# The volume per atom of crystals of space group P4/mmm: a search for a target value

The task is to find a crystal with a volume per atom of 11.69 Å³ among 13 crystals of space group P4/mmm. A result within 0.30 Å³ counts. We run HSE06 in the unnamed plane-wave code, one candidate at a time. The mean atomic mass needs no new calculation. Here are the known values for all candidates.

| candidate | mean atomic mass (u) |
|---|---|
| Al3NiRu2 | 57 |
| Ti3Ru2W | 88 |
| Al4CoNi3 | 43 |
| SrCaGe2O6 | 37 |
| Al6Cu3PtRu2 | 62 |
| MnIr | 124 |
| CdHgO2 | 86 |
| TiAlCu2 | 50 |
| Pd4SiGe | 88 |
| Pt4SiGe | 147 |
| NbAu3 | 171 |
| Y3Zn2Pd | 84 |
| In2Co | 96 |

We can use a trend seen in crystals of space group P4/mmm. Those with a higher mean atomic mass mostly have a larger volume per atom. We start with Ti3Ru2W. The result is 14.78 Å³. Since the value exceeds the target, the next candidate should have a lower mean atomic mass. This is TiAlCu2, at 50 u, which yields 13.83 Å³. Above the target, so the next candidate should have a lower mean atomic mass. SrCaGe2O6, at 37 u, gives 10.66 Å³. Draw a straight line through the last two results. It puts the target at a mean atomic mass of about 41 u. Of the candidates left, Al4CoNi3 comes nearest, at 43 u. It gives 11.84 Å³. This crystal is the one we were looking for.